Aim of this series: the strain along [0001] under uniaxial stress giving NaYF4 (R-3m) a maximum zone-centre phonon frequency without LO shift of 451.17 cm⁻¹ within 0.50 cm⁻¹, found from runs with PET-MAD-S 1.6 in UPET. Settings available for the runs: 0, +0.5, +1 and +1.5 %. Nothing in between could be run.

Run 1 was made at +0.5 % and gave 454.31 cm⁻¹. Since the value was too high and one run gave no direction, the next run was placed at +1.5 %. Result: 448.03 cm⁻¹. A straight line through the last two runs reached the target at about +1.00 %. The nearest available setting was +1 %, which gave 451.15 cm⁻¹. At +1 % the value was 451.15 cm⁻¹, close enough to 451.17 cm⁻¹. The search ended after three runs.